**Finding the biaxial strain in the (110) plane that gives TaVSi2As2 (P4mm) a target density**

The question addressed here is what biaxial strain in the (110) plane gives TaVSi2As2 (P4mm) a density of 7.6 g/cm³, to within 0.1 g/cm³. Each step is a calculation with PBEsol, carried out in VASP. The available settings are limited to 0, +1.2, +2.4 and +3.6 %.

The first run, at 0 %, gives 8.1 g/cm³. The value so far is too high. Since stretching a crystal usually lowers its density, the next run used +1.2 %, which gave 8.0 g/cm³. The change was in the right sense but insufficient, so +3.6 % is tried, with a result of 7.6 g/cm³. The result falls within the tolerance, which completes the search.